# Search among crystals that contain tantalum for a given maximum zone-centre phonon frequency without LO shift

This search looked for a crystal among 12 crystals that contain tantalum whose maximum zone-centre phonon frequency without LO shift came to 597.58 cm⁻¹ within 10.00 cm⁻¹, calculating each candidate in turn with SevenNet-0 in SevenNet. Before the search, the mean nearest-neighbour distance of each candidate was known from earlier calculations. The values were these.

```
candidate              mean nearest-neighbour distance (Å)
Ta4NbC5 (R-3m)                                       2.236
TaSi7C8 (R3m)                                        1.901
TaNbSiC (R3m)                                        2.330
Ta2NbN3 (Amm2)                                       2.227
TaNbN2 (P-62m)                                       2.239
TaNiSi (half-Heusler)                                2.439
K3TaNb2O9 (P4mm)                                     2.124
Sr3Hf2TaO9 (P-3m1)                                   2.213
TaNb2C3 (P-3m1)                                      2.236
NaLiTa2O6 (Pmm2)                                     2.014
TaNb3CN3 (P3m1)                                      2.010
ZrTaCN (R-3m)                                        2.254
```

Since earlier results for crystals that contain tantalum had mostly paired a larger mean nearest-neighbour distance with a lower maximum zone-centre phonon frequency without LO shift, this relation was used to pick the next candidate.

K3TaNb2O9 was calculated first and gave 841.95 cm⁻¹. A result that high called for a larger mean nearest-neighbour distance. The next candidate, TaNbSiC, with a mean nearest-neighbour distance of 2.330 Å, gave 570.55 cm⁻¹. From the last two results, a straight line gave a mean nearest-neighbour distance of roughly 2.309 Å for the target. ZrTaCN, with 2.254 Å, was nearest among those left and gave 534.29 cm⁻¹. Contrary to the rule of thumb, ZrTaCN gave a result further from the target. The mean nearest-neighbour distance evidently did not decide everything, and the search continued. A result that low called for a smaller mean nearest-neighbour distance. The next candidate, Sr3Hf2TaO9, with a mean nearest-neighbour distance of 2.213 Å, gave 712.22 cm⁻¹. A linear estimate from the last two results placed the target near a mean nearest-neighbour distance of 2.239 Å. The closest remaining candidate was TaNbN2, at 2.239 Å, which gave 603.35 cm⁻¹. The search ended with TaNbN2, whose result of 603.35 cm⁻¹ met the target. In total, five runs were made.